## Which pressure gives LuPO4 (I4_1/amd) the elastic constant C12 we want

What pressure puts the elastic constant C12 of LuPO4 (I4_1/amd) at 68.58 GPa? Within 2.00 GPa is good enough. We try settings one by one with PBEsol in VASP 6.6.1. The choices are 0, 3, 6 and 12 GPa. Those are the only settings we can run.

The first run is at 3 GPa, and it gives 42.30 GPa.
We're below the target. Which way to move? One run can't say. So we try 12 GPa, and get 68.24 GPa.
That is within the tolerance. We stop here.